**Thickness of a film with (100) faces as a route to a target surface energy in Si2C (Imm2)**

The question here is the thickness of a film with (100) faces at which Si2C (Imm2) attains a surface energy of 1.565 J/m², within 0.001 J/m², and it is answered by calculations with PBE in GPAW 26.7.0. Runs could be performed at 4.8, 6.5, 8.1 and 9.7 Å and at no other settings.

Starting at 9.7 Å, the value obtained is 1.468 J/m².

With the first run placed at the extreme end of the range and its result too low, the search could only move in one direction. 6.5 Å was therefore tried next, giving 1.564 J/m². The result falls within the tolerance, which concluded the search.